Among 12 crystals that contain magnesium, a crystal with a minimum direct gap of 4.50 eV, within 0.20 eV, is sought. Candidates are calculated one after the other with LDA in CP2K. The following table gives the mean atomic mass, already known, for each candidate.

```
candidate          mean atomic mass (u)
MgZnPI (Pmm2)                      61.9
Mg4Te3Se (Pmm2)                    69.9
Mg3Pb5Te6Se2 (Cm)                 127.0
MgZn2CdO4 (Amm2)                   41.4
MgZnSe2 (Pmc2_1)                   61.9
MgCdGe2P4 (I-4)                    50.7
MgCdS2 (P3m1)                      50.2
Mg2Zn2SeS3 (P3m1)                  44.3
MgAl2Se2S2 (R-3m)                  42.9
MgS2 (Pa-3)                        29.5
MgAl2O4 (spinel)                   20.3
MgTiO3 (R-3)                       24.0
```

In choosing candidates, use is made of earlier results for crystals that contain magnesium, in which a smaller minimum direct gap was mostly found where the mean atomic mass was higher.

A first calculation was made for Mg4Te3Se, giving 1.90 eV. The value is too low. The search moves to a lower mean atomic mass. For MgAl2O4, with 20.3 u, the result is 5.34 eV. The linear estimate based on the last two results is a mean atomic mass of about 32.4 u. Since MgS2, with 29.5 u, comes nearest among the remaining candidates, it was chosen, and 2.40 eV was found. From a straight line through the last two points, the target is expected at a mean atomic mass of about 22.9 u. The run was made for MgTiO3, whose mean atomic mass of 24.0 u is closest, giving 3.67 eV. At this stage the search is considered complete, with no crystal found. The results so far, read together with the search rule, point to a mean atomic mass between 20.3 u and 24.0 u. No untried candidate is located in that range. Of all the results, the one for MgTiO3 came closest, at 3.67 eV. The total effort amounted to four runs.